This search looked for a crystal among 13 crystals of space group I4/mcm whose minimum direct gap was 4.1 eV to within 0.1 eV. Each candidate was calculated separately with PBEsol in the unnamed code. Values of formation energy for each candidate, taken from earlier calculations, were as follows.

| candidate | formation energy (eV/atom) |
|---|---|
| KInS2 | -0.95 |
| SrB2C2 | -0.31 |
| InTlS2 | -0.52 |
| SrTaNO2 | -2.46 |
| InTlTe2 | -0.33 |
| RbLuTe2 | -1.11 |
| YTlTe2 | -0.82 |
| YAlO3 | -3.38 |
| RbInS2 | -0.95 |
| ScTlTe2 | -0.72 |
| SrZrO3 | -3.37 |
| SrHfO3 | -3.42 |
| KLuTe2 | -1.10 |

Candidates were picked using a trend seen in earlier results for crystals of space group I4/mcm, where those with a higher formation energy mostly showed a smaller minimum direct gap.

For the first candidate, InTlTe2, the calculated minimum direct gap was 0.4 eV.

To bring the value up toward the target, YAlO3 was taken next for its lower formation energy of -3.38 eV/atom. The result was 3.6 eV.

The value was too low. The search moved to a lower formation energy with SrHfO3 (-3.42 eV/atom), which gave 4.1 eV.

This crystal met the tolerance, and the search ended with it. In total, three runs were made.